So, for Li2S (antifluorite), we're looking for the share of S replaced by Se where the heat capacity at 300 K comes out at 22.40 J/(K·mol of atoms), within 0.03 J/(K·mol of atoms). Each run is a PET-OMAD-S calculation in UPET. Here the choice is fixed in advance: a run is possible at 0, 25, 50, 75 and 100 % and at no other setting.

Our first run is at 0 %, and it returns 21.50 J/(K·mol of atoms).
Look at where we started: an end of the range, and the value was already too low. Only one direction is left, so we go to 50 %, which gives 22.18 J/(K·mol of atoms).
Put a straight line through the last two results and it crosses the target around 66 %. The closest setting on offer is 75 %, which gives 22.40 J/(K·mol of atoms).
Here the result is inside the tolerance, and the search is done after three runs.

Below is every run from the steps above, kept in the order they happened.

\begin{tabular}{lr}
\hline
share replaced (\%) & isobaric heat capacity at 300 K (J/(K·mol of atoms)) \\
\hline
0 & 21.50 \\
50 & 22.18 \\
75 & 22.40 \\
\hline
\end{tabular}